## Which crystal fits? A target shear modulus among crystals that contain magnesium

Which of 12 crystals that contain magnesium has a shear modulus of 143.5 GPa, within 2.0 GPa? We calculate the shear modulus for one candidate at a time. Each run uses PET-OMat-S in UPET 0.3.1. We start from known values. The table shows the volume per atom of each candidate, taken from earlier calculations.

\begin{tabular}{lrr}
\hline
candidate & structure & volume per atom (Å³) \\
\hline
MgCuP & P6\_3/mmc & 15.65 \\
Mg6SbAs2P & Fmm2 & 24.94 \\
MgMn6Ge5Sn & P-6m2 & 14.80 \\
Mg3Zn2Cd5Se4S6 & P1 & 25.29 \\
MgZnCd4Te6 & Cm & 34.82 \\
Mg3AlSi8 & R-3m & 19.13 \\
CsMgF3 & cubic perovskite & 15.40 \\
Mg2Cd2TeSe3 & C2 & 29.98 \\
CaMg3H8 & Immm & 11.51 \\
MgFePd & Imma & 15.91 \\
Mg2WB6 & P6/mmm & 9.27 \\
MgAs2P2 & P2\_1/c & 22.01 \\
\hline
\end{tabular}

Earlier data on crystals that contain magnesium help here. In these, the shear modulus is mostly lower where the volume per atom is larger. This tells us which candidate to try.

We start with Mg3Zn2Cd5Se4S6. The result is 19.2 GPa.

This is too low. So we pick a crystal with a smaller volume per atom: CaMg3H8, with 11.51 Å³. It gives 20.5 GPa.

Too low. We move to a smaller volume per atom and choose Mg2WB6 (9.27 Å³). The result is 142.8 GPa.

The result is close enough to the target. This crystal is the answer.